Which of the films that contain tungsten has the surface energy we need

We are looking among 16 films that contain tungsten for one with a surface energy of 1.677 J/m², to within 0.060 J/m². Each candidate is calculated separately with PET-OMat-S in UPET 0.3.1. Earlier calculations give the mean nearest-neighbour distance for each candidate, as listed below.

| candidate | crystal structure | film | mean nearest-neighbour distance (Å) |
|---|---|---|---|
| Co3W(0001) | P6_3/mmc | 8.1 Å | 2.448 |
| Hf3WO8(100) | Cmmm | 10.2 Å | 2.024 |
| WSnO4(100) | Cmmm | 3.4 Å | 2.057 |
| TaW6(10-10) | R-3 | 6.8 Å | 2.651 |
| NbWMoSi6(100) | Fmm2 | 6.8 Å | 2.574 |
| TiWSi2Ge2(110) | F222 | 8.2 Å | 2.537 |
| TaWMo3(010) | Cm | 6.7 Å | 2.670 |
| CoNiW2(110) | Pmmm | 6.5 Å | 2.573 |
| Nb2WMo3(010) | Cmm2 | 9.0 Å | 2.707 |
| Zr2WSi2(100) | P4/mbm | 13.3 Å | 2.572 |
| MnWSi2(010) | Amm2 | 9.0 Å | 2.404 |
| AlWN2(11-20) | P3m1 | 7.5 Å | 1.892 |
| WMo3N4(11-20) | P-6m2 | 5.7 Å | 2.073 |
| TaW2Si6(001) | Fmmm | 20.7 Å | 2.610 |
| Ta2W(100) | Fmmm | 9.7 Å | 2.677 |
| Zr3RuW2Si3(010) | Amm2 | 12.2 Å | 2.597 |

Earlier results for films that contain tungsten show that those with a larger mean nearest-neighbour distance mostly have a higher surface energy. We use this to guide the choice among the candidates.

Our first calculation is for TiWSi2Ge2(110): 1.859 J/m². Too high. The next candidate is MnWSi2(010), with a smaller mean nearest-neighbour distance of 2.404 Å, and it gives 2.230 J/m². The value for MnWSi2(010) moved the wrong way, which shows that the mean nearest-neighbour distance is not the whole story. We keep going. To bring the value down we choose a smaller mean nearest-neighbour distance: WMo3N4(11-20) has 2.073 Å and gives 1.992 J/m². Above target, so we go to AlWN2(11-20), whose mean nearest-neighbour distance is smaller at 1.892 Å. Result: 1.547 J/m². Drawing a straight line through the last two points, we expect the target near a mean nearest-neighbour distance of 1.945 Å. So we take Hf3WO8(100) (2.024 Å) and get 1.250 J/m². This goes against our rule of thumb: Hf3WO8(100) took us away from the target. So the mean nearest-neighbour distance is only a rough guide, and the search goes on. To bring the value up we choose a larger mean nearest-neighbour distance: WSnO4(100) has 2.057 Å and gives 1.698 J/m². That is close enough to 1.677 J/m², and this crystal is the one we were after.